The question addressed here is which of 8 crystals of space group P-42m reaches a minimum optical phonon frequency of 45.3 cm⁻¹, allowing a deviation of 6.0 cm⁻¹. Candidates were calculated singly with PBEsol in Quantum ESPRESSO.

The bulk modulus of each candidate is known from earlier calculations and is listed in the table below.

| candidate | bulk modulus (GPa) |
|---|---|
| ScAlGa2N4 | 175.0 |
| AlGa2BN4 | 226.5 |
| Al4SbAs2P | 69.6 |
| Ga4SbAs2P | 67.9 |
| In4SbAs2P | 54.4 |
| B4AsPN2 | 218.7 |
| ScAl2GaN4 | 180.8 |
| YAl2GaN4 | 164.0 |

Among crystals of space group P-42m, a higher bulk modulus has in earlier results mostly gone together with a higher minimum optical phonon frequency, and the search makes use of this.

The first candidate is ScAl2GaN4, whose minimum optical phonon frequency comes out as 206.4 cm⁻¹. To lower the result, a candidate with a lower bulk modulus is needed. In4SbAs2P, at 54.4 GPa, gives 45.7 cm⁻¹. This crystal meets the target within the tolerance and is the one sought.